Which of 17 cadmium-doped crystals has a substitution energy of 2.176 eV, within 0.200 eV? Candidates were calculated one at a time with r2SCAN+rVV10 in the unnamed code.

The table below lists the change in volume per atom of each candidate, taken from earlier calculations.

| candidate | crystal structure | defect | change in volume (%) |
|---|---|---|---|
| GaN | zinc blende | Cd-doped, cell of 32 atoms | 2.159 |
| Ga2In2Se3S | P3m1 | Cd-doped, cell of 32 atoms | 0.350 |
| Mg3Sc2Ru | P4/mmm | Cd-doped, cell of 54 atoms | -0.401 |
| ZnO | rock salt | Cd-doped, cell of 32 atoms | 2.253 |
| Cu2AgPS4 | I-42m | Cd-doped, cell of 32 atoms | 3.289 |
| AlAgO2 | Pna2_1 | Cd-doped, cell of 32 atoms | 2.601 |
| Ba2In2O5 | Ima2 | Cd-doped, cell of 36 atoms | 0.322 |
| Pt2Bi2O7 | Fd-3m | Cd-doped, cell of 44 atoms | -1.393 |
| TiZnO3 | R3c | Cd-doped, cell of 40 atoms | 1.468 |
| AlAs | NiAs type | Cd-doped, cell of 48 atoms | 1.186 |
| CaSc2O4 | Cmcm | Cd-doped, cell of 42 atoms | -0.154 |
| ZnAg2SiO4 | Pc | Cd-doped, cell of 32 atoms | 2.025 |
| GeBi2Te4 | R-3m | Cd-doped, cell of 28 atoms | -2.410 |
| Mg2GeO4 | spinel | Cd-doped, cell of 56 atoms | 1.596 |
| YGaO3 | Pnma | Cd-doped, cell of 40 atoms | 2.675 |
| SnS2 | P6_3mc | Cd-doped, cell of 54 atoms | -0.432 |
| Ge2Sb4Te7Se | Cm | Cd-doped, cell of 28 atoms | -1.492 |

Among cadmium-doped crystals, earlier results had shown that the substitution energy was mostly higher where the change in volume per atom was larger. The candidates were picked with this in mind.

The search began with Cd-doped AlAgO2, which gave 7.290 eV. Being too high, the result pointed to a smaller change in volume per atom. Cd-doped Ge2Sb4Te7Se (-1.492 %) was calculated next and gave -0.552 eV. A straight line through the last two results put the target at a change in volume per atom of about -0.068 %. Of the candidates left, Cd-doped CaSc2O4 came nearest, at -0.154 %, and gave 4.337 eV. By a straight line through the last two points, the target lay at a change in volume per atom of about -0.745 %. Among the remaining candidates Cd-doped SnS2 was nearest (-0.432 %) and gave 2.188 eV. The crystal sought had been found, after four runs.